### Which of the crystals of space group R3m has the wanted minimum direct gap

Which of 14 crystals of space group R3m has a minimum direct gap of 2.498 eV, within 0.100 eV? We calculate the minimum direct gap for one candidate at a time with mBJ in VASP 6.6.1. Structure relaxation was done separately, with PBEsol, before these runs. Below, the candidates are listed with their known mean atomic mass.

| candidate | mean atomic mass (u) |
|---|---|
| TiSi4C5 | 22.03 |
| AlInP2 | 50.94 |
| Zn2SeS | 60.45 |
| ZrHf2Ge2O10 | 50.23 |
| Si3SnO8 | 27.58 |
| Cu3TeS3Cl | 56.23 |
| ZnAlGaO4 | 32.30 |
| Ga2Cd3O6 | 52.06 |
| Mg3GaInO6 | 32.13 |
| TaCu3Se3S | 80.07 |
| ZrSiC2 | 35.83 |
| Ge4SnTe2Se3 | 90.13 |
| Cd4Te3Se | 113.93 |
| Al2Ga2InN5 | 37.83 |

The search is guided by earlier results for crystals of space group R3m: where the mean atomic mass is higher, the minimum direct gap is mostly smaller. The search begins with Ge4SnTe2Se3, which gives 0.432 eV. We need a higher value and therefore a lower mean atomic mass. The next candidate, Ga2Cd3O6 (52.06 u), yields 1.051 eV. Since the value is below the target, the next choice is Si3SnO8, whose mean atomic mass is lower at 27.58 u. The result is 5.556 eV. The last two results, joined by a straight line, point to a mean atomic mass near 44.20 u. Running ZrHf2Ge2O10, whose mean atomic mass of 50.23 u is the nearest among those left, gives 3.703 eV. Since the value is above the target, the next choice is AlInP2, whose mean atomic mass is higher at 50.94 u. The result is 2.478 eV. This crystal meets the target of 2.498 eV, and the search stops here.